Which of the crystals that contain silver has the wanted volume per atom

The search covers 10 crystals that contain silver. The goal is a volume per atom of 25.8 Å³, within 0.5 Å³. Each candidate is calculated in turn with SevenNet-l3i5+D3(BJ) in SevenNet. For all candidates the mean atomic mass is known in advance.

| candidate | structure | mean atomic mass (u) |
|---|---|---|
| Ag3PS4 | Pmn2_1 | 60 |
| Ag2CO3 | P2_1/m | 46 |
| Li3AgF4 | R-3m | 26 |
| CuAgBr2 | P3m1 | 83 |
| Ag8SO3 | F-43m | 79 |
| Ag8S3O | F-43m | 81 |
| AgSbO2 | P4mm | 65 |
| LaAgTeO | P3m1 | 98 |
| AgCNO | P2_1/m | 37 |
| InCdAgSe3 | Cc | 95 |

For crystals that contain silver, earlier results link mean atomic mass and volume per atom. A higher mean atomic mass usually comes with a larger volume per atom. The next candidate is chosen on this basis. The search starts with InCdAgSe3. The result is 28.1 Å³. This is above the target. A candidate with a lower mean atomic mass is needed, and CuAgBr2 (83 u) is chosen. It gives 25.5 Å³. This crystal meets the target of 25.8 Å³. The search stops here.